Calculations at the MACE-MPA-0 level in MACE were used to locate the strain along [1-100] under uniaxial stress at which TaNbN2 (P-6m2) attains a density of 11.42 g/cm³, to within 0.01 g/cm³. Runs can be carried out only at 0, +1.2, +2.4 and +3.6 %, with no intermediate settings.

At 0 %, the initial run returns 11.49 g/cm³. With the current value too high, the choice of the next setting follows from the fact that stretching a crystal usually lowers its density. Accordingly, +1.2 % is calculated next and yields 11.42 g/cm³. The value is within the tolerance, which ends the search.